Screening crystals that contain oxygen for a given density

We searched 10 crystals that contain oxygen for a density of 5.621 g/cm³ within 0.200 g/cm³, calculating one candidate at a time with PBEsol in Quantum ESPRESSO 7.5.

Candidates and their mean atomic mass, known beforehand:

| candidate | structure | mean atomic mass (u) |
|---|---|---|
| Si3SnO8 | C2 | 27.6 |
| BaSrTi2O6 | Pm | 41.7 |
| GeO2 | P4_12_12 | 34.9 |
| TiNbO4 | Pnc2 | 34.1 |
| ZnCdSn2O4 | P4/mmm | 59.9 |
| WS2O | P4/mmm | 66.0 |
| NaSbO3 | Cmcm | 38.5 |
| LaYTa2O8 | C2 | 59.8 |
| ZrSnPb2O6 | R3m | 72.0 |
| GaCd4CuO6 | P2/m | 56.6 |

Earlier results show that, for crystals that contain oxygen, the density is mostly higher when the mean atomic mass is higher. This guides which candidate comes next.

The first candidate is GaCd4CuO6, with a density of 7.829 g/cm³. Too high. Next is NaSbO3, with the lower mean atomic mass of 38.5 u, giving 5.520 g/cm³. The result is within tolerance, so this is the crystal sought, and the search ends after two runs.